Here the aim is to adjust the biaxial strain in the (001) plane until the band gap of SiPb2Se4 (P2_1/c) comes within 0.009 eV of 1.307 eV. Each run is a calculation with LDA in PySCF. All structures had been relaxed beforehand, using PBEsol. The calculations can be carried out only at the following settings: -1.5, -0.75, 0, +0.75 and +1.5 %.

The first run, at 0 %, gives 1.371 eV. We are above the target, and from one result we cannot yet tell the direction. We therefore calculate at -1.5 % as well, with the result 1.229 eV. Assuming a straight line through the two most recent points, we expect the target at about -0.68 %. The run at -0.75 %, the nearest available setting, gives 1.304 eV. This is within the tolerance of the target, so the search ends here after three runs.